For GeSiC2 (R3m), the biaxial strain in the (11-20) plane is varied until the in-plane stress comes to 4.2 GPa within 0.4 GPa. Method: GFN1-xTB, program: tblite. Calculations can be carried out at -1, -0.5, +0.5 and +1 % and at no other settings.

The first run is made at +0.5 %. Result: 2.1 GPa. Result so far: too low. It is known that more stretching needs more tensile stress. Accordingly, +1 % was run next and gave 4.0 GPa. The value is within the tolerance, and the search was stopped here, after two runs.